**Setting the volume per atom of Cd3HgSe4 (Pm) through the choice of share of Se replaced by S**

At which share of Se replaced by S does the volume per atom of Cd3HgSe4 (Pm) come to 27.6 Å³, within 0.2 Å³? This is determined with PET-MAD-S 1.6+D3(BJ) in UPET. Calculations are available only at 0, 25, 50, 75 and 100 %.

The first run, at 100 %, gives 25.2 Å³. The first run, at the limit of the available settings, gave too low a value. Only the settings on one side are left, and 75 % is tried next: 26.0 Å³. From a straight line through the last two results, the target lies at about 25 %. We run at 25 %, the nearest setting available, and obtain 27.7 Å³. This lies within tolerance, so the search stops after three runs.

The runs described above are summarized in the following table, in order of execution.

```
share replaced (%)	volume per atom (Å³)
100	25.2
75	26.0
25	27.7
```